Selecting from crystals of four elements by bulk modulus

Among 11 crystals of four elements, one with a bulk modulus of 54 GPa, within 6 GPa, is sought. Candidates are calculated one at a time with PET-OMAD-S in UPET 0.3.1.

Earlier calculations give the volume per atom of each candidate:

```
candidate	structure	volume per atom (Å³)
Ca4ZnCdN4	Cmmm	16.2
HfSi3Ge2N8	Pm	11.9
GaIn3SbAs3	Pm	28.3
Mg6Cd2SeS7	Cm	23.5
BaCa2BiN	P4/mmm	26.6
AlGa7As5P3	Pm	21.7
Al3NiIrRu	P4mm	12.8
TiTa2NbSi4	Pmm2	15.4
K3NaAg8S6	Cm	21.5
HfTa2Nb2C5	P-1	11.2
Li4Ag2PbBi	R3m	18.6
```

For crystals of four elements, earlier results link a larger volume per atom to lower values of bulk modulus in most cases, which guides the choice of candidate.

For TiTa2NbSi4, the first candidate, the bulk modulus is 166 GPa.

The value is too high, so Mg6Cd2SeS7 is tried next for its larger volume per atom of 23.5 Å³. It gives 55 GPa.

With 55 GPa, Mg6Cd2SeS7 meets the target of 54 GPa after two runs.